To find which of 11 aluminium-doped crystals reaches a substitution energy of -0.45 eV within 0.08 eV, candidates are calculated in turn with PBEsol in the unnamed plane-wave code.

The change in volume per atom of each candidate is already known from earlier calculations and is listed in the table below.

```
candidate   crystal structure                                                                defect  change in volume (%)
Pt2MoSi3               Pmc2_1                                            Al-doped, cell of 24 atoms                 0.440
Mo3Si5Ge                 Fmm2                                            Al-doped, cell of 27 atoms                 0.582
GaFe3              Cu3Au type  Al-doped, −0.75% biaxial strain in the (001) plane, cell of 32 atoms                 0.022
Ge7SnC4                    Cm                                            Al-doped, cell of 36 atoms                -0.221
SiGe7                  Pmn2_1                                            Al-doped, cell of 32 atoms                 0.552
GaN                  wurtzite                                            Al-doped, cell of 48 atoms                -0.332
ZrTiSi4                  Amm2                                            Al-doped, cell of 30 atoms                 0.449
In4CdP4S                  R3m                                            Al-doped, cell of 40 atoms                -1.126
W2MoSi4Ge2                 Cm                                            Al-doped, cell of 27 atoms                 0.532
MgHg4Te5                I-4m2                                            Al-doped, cell of 30 atoms                -0.234
Ga3InCu4O8               P2/m                                            Al-doped, cell of 32 atoms                -1.017
```

Among aluminium-doped crystals, a larger change in volume per atom has mostly gone together with a higher substitution energy in earlier results, and the search uses this as a guide.

Starting with Al-doped W2MoSi4Ge2, we obtain 0.20 eV. To bring the value down toward the target, we move to a smaller change in volume per atom with Al-doped GaFe3, whose change in volume per atom is 0.022 %. Its result is -0.15 eV. A straight line through the last two results puts the target at a change in volume per atom of about -0.415 %. Of the crystals left, Al-doped GaN comes nearest (-0.332 %), and it gives -1.74 eV. Joining the last two results with a straight line points to a change in volume per atom of about -0.045 %. Among those still untried, Al-doped Ge7SnC4 (-0.221 %) is nearest, and its result is -1.04 eV. The closest that any computed crystal came was -0.15 eV, for Al-doped GaFe3. The earlier results and the search rule suggest that a crystal meeting the target of -0.45 eV would have a change in volume per atom between -0.221 % and 0.022 %. As no untried candidate lies between these two values, the search ends at this point with no crystal found.